We ask at which strain along [001] under uniaxial stress the band gap of BaZr2PbO6 (Pmm2) reaches 3.47 eV, within 0.01 eV, and answer with LDA calculations in GPAW. We treat the settings as a discrete list: -1.5, 0, +1.5 and +3 %. A run at any value outside this list is not possible.

At 0 %, our first run yields 3.40 eV. The value lies below the target. A single run gives no direction, so we add a second run at −1.5 %, which gives 3.35 eV.

If we draw a straight line through the last two results, it hits the target near +2.1 %. At +1.5 %, the nearest setting, we obtain 3.47 eV. That value lies close enough to the target, 3.47 eV, and we stop after three runs.